Exercise: screening crystals of two elements for a chosen shortest interatomic distance

The task is to find, among 8 crystals of two elements, a crystal whose shortest interatomic distance is 2.394 Å within 0.020 Å. I run PBEsol in the unnamed code for one candidate after another.

Below is the mean atomic mass of all candidates, known before the search.

```
candidate         mean atomic mass (u)
AgF2 (P2_1/c)                    48.62
BeTe (rock salt)                 68.31
KI (NiAs type)                   83.00
TaP (I4_1md)                    105.96
ZnF2 (rutile)                    34.46
BaF2 (Pnma)                      58.44
NiBi3 (Pnma)                    171.41
Ti2O3 (corundum)                 28.75
```

In earlier results for crystals of two elements, the mean atomic mass and the shortest interatomic distance mostly rise together: a higher mean atomic mass usually means a larger shortest interatomic distance. I let this guide the search.

I start with ZnF2. The calculation gives 2.027 Å. I need a higher value, so I go to a crystal with a higher mean atomic mass. For BeTe, with 68.31 u, I get 2.651 Å. The last two results, joined by a straight line, point to a mean atomic mass of about 54.37 u. I pick BaF2, the nearest remaining candidate with 58.44 u, which gives 2.580 Å. Since the value is too high, I move to AgF2, whose mean atomic mass is lower at 48.62 u. The result is 2.074 Å. After four runs, I have not found the crystal I am looking for. The results so far and the rule that guided the search put its mean atomic mass between 48.62 u and 58.44 u, but none of the candidates I have not yet tried falls in that range. The closest result was for BaF2, at 2.580 Å.